# Screening nitrogen interstitials by defect formation energy

One at a time, 10 nitrogen interstitials are calculated with PBE in VASP until one reaches a defect formation energy of 3.0 eV, within 0.1 eV. The maximum shift of a host atom of every candidate is known from earlier calculations:

| candidate | crystal structure | defect | max. shift of a host atom (Å) |
|---|---|---|---|
| RuSb2 | Pnnm | N interstitial, +0.8% biaxial strain in the (001) plane, cell of 25 atoms | 0.520 |
| Pd | fcc | N interstitial, cell of 28 atoms | 0.053 |
| Al4GaN5 | C2/m | N interstitial, cell of 31 atoms | 0.593 |
| TiAl6W | C2/m | N interstitial, cell of 25 atoms | 0.092 |
| Ta5Si3 | P6_3/mcm | N interstitial, cell of 33 atoms | 0.072 |
| W3MoB8 | P3m1 | N interstitial, cell of 49 atoms | 0.353 |
| Ir3WO8 | Immm | N interstitial, cell of 25 atoms | 1.282 |
| ZrTiN2 | R-3m | N interstitial, cell of 29 atoms | 0.652 |
| ZrHfCu2Si4 | P4mm | N interstitial, cell of 33 atoms | 0.231 |
| Sc3InN4 | I4/mmm | N interstitial, cell of 33 atoms | 0.602 |

Among nitrogen interstitials, earlier results link a larger maximum shift of a host atom to a higher defect formation energy in most cases. The search uses this.

Candidate one is the N interstitial in Al4GaN5, at 4.8 eV.

The value exceeds the target, which points to a smaller maximum shift of a host atom. The N interstitial in W3MoB8, with 0.353 Å, gives 3.4 eV.

A linear estimate gives a maximum shift of a host atom of about 0.284 Å for the target. Among those left, the N interstitial in ZrHfCu2Si4 with 0.231 Å is closest, and its value is 0.4 eV.

After three runs, the search stops without a result. The results and the search rule place the wanted maximum shift of a host atom between 0.231 Å and 0.353 Å. None of the untried candidates lies in this interval. The nearest value came from the N interstitial in W3MoB8: 3.4 eV.